**Finding the thickness of a film with (10-10) faces at which BaCa2F6 (P-3m1) reaches a given mean nearest-neighbour distance**

Our task is to locate the thickness of a film with (10-10) faces that brings the mean nearest-neighbour distance of BaCa2F6 (P-3m1) to 2.223 Å, within 0.004 Å, by means of PBEsol calculations in Quantum ESPRESSO. The admissible settings for a run are 3.5, 7, 10.5 and 14 Å. No other values can be treated.

The calculation at 10.5 Å, our starting point, gives 2.289 Å.
Because the value is too high and its dependence on the setting is not yet known, a second run follows at 3.5 Å. It gives 2.226 Å.
The target of 2.223 Å is reached at 3.5 Å, where the value is 2.226 Å. The search took two runs in total.